**Searching crystals that contain tungsten for a given formation energy**

Which of 15 crystals that contain tungsten has a formation energy of 0.425 eV/atom, within 0.090 eV/atom? We calculate the formation energy with PBE in VASP, one candidate at a time. The starting point is the mean nearest-neighbour distance of each candidate, which earlier calculations supply as follows.

| candidate | structure | mean nearest-neighbour distance (Å) |
|---|---|---|
| TaW3N4 | Amm2 | 2.205 |
| WMoSiC | P3m1 | 2.297 |
| WO3 | Im-3 | 1.917 |
| MnW3 | R-3m | 2.686 |
| Au7W | Im-3m | 2.842 |
| CoW7 | Im-3m | 2.728 |
| NbWSiC | R3m | 2.278 |
| MgCd2WO6 | I4/m | 2.027 |
| TaW | Amm2 | 2.761 |
| HfTi2WC4 | C2/m | 2.182 |
| Sr2CuWO6 | Fm-3m | 2.125 |
| TiWC | R3m | 2.111 |
| Hf3WO8 | Amm2 | 2.065 |
| TaW3O8 | Pmmm | 2.000 |
| WTeO6 | I4/m | 1.911 |

Earlier calculations on crystals that contain tungsten reveal a trend: the crystals with a larger mean nearest-neighbour distance mostly show a higher formation energy as well. The search follows this trend. A first calculation, for CoW7, returns 0.114 eV/atom. The value lies below the target. We therefore choose Au7W, with a larger mean nearest-neighbour distance of 2.842 Å, and obtain 0.401 eV/atom. The crystal therefore satisfies the condition, and the search stops here.